The task in this entry is to find the shear strain between [010] and [100] at which the mean nearest-neighbour distance of SnO2 (Pbcn) comes to 2.009 Å, with a tolerance of 0.001 Å. I use rigid-ion Morse in LAMMPS 22 Jul 2025. I can only run calculations at the following settings: 0, +1.8, +3.6 and +5.4 %.

The first run, at 0 %, gives 2.019 Å. I began at an extreme setting, and the value came out too high. That leaves the settings on a single side, and of these I take +1.8 % next. The result is 2.016 Å.

From the last two runs, a straight line points to about +6.0 %. At +5.4 %, the nearest available setting, the result is 2.009 Å. The result falls inside the tolerance, and I stop the search at this point.